### Finding the biaxial strain in the (001) plane that gives LaLuTa2O8 (C2) a target band gap

The aim is to find the biaxial strain in the (001) plane at which LaLuTa2O8 (C2) has a band gap of 4.481 eV to within 0.004 eV, using r2SCAN in VASP. The crystal structures had been relaxed beforehand with PBE. Calculations can only be run at the following settings: -1, 0, +1 and +2 %.

The first run, at 0 %, gives 4.454 eV. The value is below the target. With only one point the direction is unclear, so a second run at +1 % was made, giving 4.482 eV. That is within the tolerance of the target, so the search stops here. Interpolated between the runs, +0.96 % would give 4.481 eV exactly.